The aim here is to find the share of Ag replaced by Na at which Ag2GeS3 (Cmc2_1) has a lattice parameter b of 7.32 Å, within 0.04 Å. The calculations use MACE-MPA-0 in MACE 0.3.16. Keep in mind that results exist only at 0, 25, 50, 75 and 100 %.

The search begins at 50 %, with a result of 7.40 Å. Too high so far. To see which way the value moves, we add a run at 25 %, which gives 7.19 Å. No setting hits the target of 7.32 Å. The results for 25 % and 50 %, which are neighbours, lie on either side of it, but neither is within the tolerance. The closer of the two is 50 %, with 7.40 Å. A straight line between the two results reaches the target at about 40 %.